## Finding the share of Ba replaced by Sc at which BaSi2 (CdI2 type) has the desired lattice parameter c

Calculations with r2SCAN, run in the unnamed code, are used to find the share of Ba replaced by Sc that gives BaSi2 (CdI2 type) a lattice parameter c of 5.26 Å within 0.01 Å. Only the settings 0, 11.11, 16.67 and 25 % are available for runs.

The initial run at 16.67 % gives a value of 5.19 Å. This is too low. One run does not show which direction to take, so a second run is made at 25 %. It gives 5.12 Å. A linear estimate through the two latest runs gives about 8.3 %. The run at the nearest setting, 11.11 %, yields 5.26 Å. The result lies within the tolerance of the target value, so the search is complete after three runs.